**Finding the biaxial strain in the (10-10) plane that gives AlBAsN (R3m) a wanted density**

Question: at what biaxial strain in the (10-10) plane is the density of AlBAsN (R3m) equal to 4.292 g/cm³, within 0.008 g/cm³? Method: PBEsol+D3 calculations with GPAW. Only the settings 0, +0.8, +1.6 and +2.4 % are available for runs.

Start with +0.8 %: the result is 4.233 g/cm³.

So far the result is too low. We know that stretching a crystal usually lowers its density, so we move to 0 % and get 4.287 g/cm³.

The result is within the tolerance, so no more runs are needed. The search took two runs.